Runs with r2SCAN+D3(BJ) in VASP 6.6.1 were carried out on GaCuI4 (P2/m) to find the pressure that gives a lattice parameter c of 6.7015 Å, within 0.0100 Å. Calculations can be carried out only at the following settings: 0, 1.5, 3, 4.5 and 6 GPa.

A first run was made at 0 GPa, giving 6.9054 Å.

The value obtained so far is too high. Since pressure usually shortens the lattice parameters, the next run is made with 1.5 GPa, which gives 6.8223 Å.

A straight line through the last two runs reaches the target at about 3.7 GPa. The nearest available setting, 3 GPa, was run next and gave 6.7575 Å.

Drawing a straight line through the last two results gives about 4.3 GPa for the target. At 4.5 GPa, the nearest setting available, 6.6988 Å was found.

The tolerance is met, so the search is ended here.